# Finding the pressure that gives ZnSnO3 (R32) a target minimum direct gap

For ZnSnO3 (R32) we ask which pressure gives a minimum direct gap of 1.372 eV within 0.009 eV. The answer comes from a series of PBEsol calculations carried out in CP2K. Only 0, 2.5, 5 and 7.5 GPa can be chosen as settings for a run.

Our first calculation is at 5 GPa. It gives 1.321 eV. We are below the target and need a second point to find the direction. At 0 GPa the result is 1.198 eV. A linear estimate from the last two runs puts the target near 7.1 GPa. We run at 7.5 GPa, the closest available setting, and get 1.377 eV. This is close enough to 1.372 eV, so the search is complete after three runs.